On the choice of strain along [100] under uniaxial stress that gives BaCu2S2 (I4/mmm) a desired transverse strain

We ask what strain along [100] under uniaxial stress brings the transverse strain of BaCu2S2 (I4/mmm) to 0.391 %, allowing a deviation of 0.050 %. The answer is sought through calculations with PBE+D3 in CP2K. At our disposal are runs at the settings -2, -1, +1 and +2 % and at no others, and it is within this set that the answer has to be found.

At +2 %, the starting point, the result is -0.446 %. It is known that a crystal that is stretched in one direction usually shrinks across it. With the current value too low, this fixes the side on which the search must continue, and the run with -1 % returned 0.248 %.

Drawing a straight line through the last two points, one expects the target near -1.6 %. The run at -2 %, the nearest setting to this, yields 0.511 %. Although the results for -2 % and -1 %, which are neighbours among the available settings, bracket 0.391 %, neither falls within the tolerance, and the search closes without success. The closer result belongs to -2 %, at 0.511 %, and a linear interpolation places the target at roughly -1.5 %.

Taken together, the runs form the sequence set out in the following table.

```
strain (%)  transverse strain (%)
2                          -0.446
-1                          0.248
-2                          0.511
```